## Tuning the volume per atom of TaAlO4 (Pbcn) by strain along [010] under uniaxial stress

At which strain along [010] under uniaxial stress does the volume per atom of TaAlO4 (Pbcn) come to 10.036 Å³, within 0.008 Å³? We answer this with PBEsol calculations in VASP. Runs are available at -2, -1, 0, +1 and +2 % and at no other setting.

Our first run uses −1 % and returns 9.999 Å³. With the value too low, the study turns to the side that the physics favours, because stretching a crystal usually gives it more volume. It runs +1 % and obtains 10.083 Å³. A straight line through the two latest points meets the target near −0.1 %. At 0 %, the closest available setting, we obtain 10.041 Å³. This falls inside the tolerance, and no further run is needed.